# Finding the crystal among crystals of two elements with the wanted band gap

The task is to pick out, from 14 crystals of two elements, one with a band gap of 2.2 eV within 0.2 eV. The candidates are calculated singly with HSE06+D3(BJ) in VASP. The crystal structures were relaxed beforehand with rev-vdW-DF2.

Below is the mean atomic mass for every candidate, known before the search starts.

```
candidate          mean atomic mass (u)
MoSe2 (P6_3/mmc)                   84.6
GaTe (P6_3/mmc)                    98.7
TaSe2 (R3m)                       113.0
InS (P6_3/mmc)                     73.4
SiP (P-3m1)                        29.5
HgO (Pnma)                        108.3
Te2S (Fmm2)                        95.8
SO2 (Aea2)                         21.4
ZnO (rock salt)                    40.7
AsS (C2/c)                         53.5
TaS2 (R3m)                         81.7
PF3 (P6_3)                         22.0
HfSe2 (CdI2 type)                 112.1
AsS (wurtzite)                     53.5
```

In earlier results for crystals of two elements, those with a higher mean atomic mass have tended to show a smaller band gap, and we use that to choose the next candidate. The first candidate is HfSe2, and it gives 1.1 eV. To bring the value up to the target, we chose a crystal with a lower mean atomic mass, namely Te2S at 95.8 u. The result is 0.0 eV. For Te2S the result moved away from the target, which shows that the mean atomic mass alone does not settle it. The search continues. Since we fell short, the next candidate is AsS (C2/c), whose mean atomic mass is lower at 53.5 u. It comes out at 2.1 eV. The search ends with AsS (C2/c), whose result of 2.1 eV meets the target. In all, it needed three runs.